Our task is to locate the biaxial strain in the (001) plane that brings the volume per atom of Cu3AsS4 (P-43m) to 18.66 Å³, within 0.02 Å³, by means of HSE06 calculations in the unnamed plane-wave code. Runs may be carried out at 0, +0.8, +1.6 and +2.4 %, and at no other settings.

We begin at 0 %, which yields 18.42 Å³. We know from physics that stretching a crystal usually gives it more volume. With the present value too low, the appropriate next setting is +0.8 %, and the calculation there gives 18.54 Å³. A straight line through the last two runs reaches the target at about +1.60 %. The nearest available setting is +1.6 %, which gives 18.65 Å³. This value is close enough to 18.66 Å³, and the search is complete after three runs.